This entry records a search for the biaxial strain in the (001) plane at which LiCl (rock salt) attains a band gap of 6.379 eV to within 0.010 eV, using PBE+D4 in CP2K 2026.2. Calculations for this entry are available only at -2, -1, 0, +1 and +2 %.

The opening run is made at +2 % and comes out at 6.282 eV. The opening run sat at the end of the available range and fell short of the target. Only one direction is left to try, so 0 % follows, with a result of 6.463 eV. A straight line through the last two runs reaches the target at about +0.9 %. The nearest available setting is +1 %, which gives 6.373 eV. This result lies within the tolerance, and the search ends.